Calculations in UPET 0.3.1 with PET-OMAD-S give the shear modulus of one candidate at a time. The search covers 13 crystals of space group P6_3/mmc. The target is 217 GPa, within 5 GPa.

Earlier calculations give the volume per atom of each candidate. The table lists them.

| candidate | volume per atom (Å³) |
|---|---|
| LaSiGe | 22.001 |
| Ta2PC | 13.254 |
| BaNbS3 | 22.587 |
| GaInSe3 | 24.590 |
| WN2 | 9.423 |
| Li3P | 14.328 |
| SrHCl | 19.187 |
| ScAgO2 | 13.538 |
| Ti3Al3C5 | 10.537 |
| Pd | 14.569 |
| Ag3As | 18.180 |
| K3P | 34.139 |
| KZnAs | 25.802 |

The choice is guided by earlier results. In crystals of space group P6_3/mmc, a larger volume per atom mostly comes with a lower shear modulus. For Ag3As, the first candidate, the calculation gives 12 GPa. That is too low. So a crystal with a smaller volume per atom comes next: WN2, whose volume per atom is 9.423 Å³. It gives 217 GPa. This is within the tolerance. It is the crystal we were looking for.